Calculations with PBE, performed in CP2K, were used to establish at which pressure the density of MgS (rock salt) came to 2.56 g/cm³ within a tolerance of 0.02 g/cm³. No settings other than 0, 5, 10 and 15 GPa could be used for the runs.

At 10 GPa, the initial calculation yielded 2.86 g/cm³. The current value was too high, and because pressure raises the density, the search turned to the side this implied. At 5 GPa the result was 2.72 g/cm³. Drawing a straight line through the two most recent results gave an estimate of about -0.7 GPa. At 0 GPa, the nearest setting available, the value was 2.55 g/cm³. This met the target of 2.56 g/cm³ within the tolerance, and no further runs were made.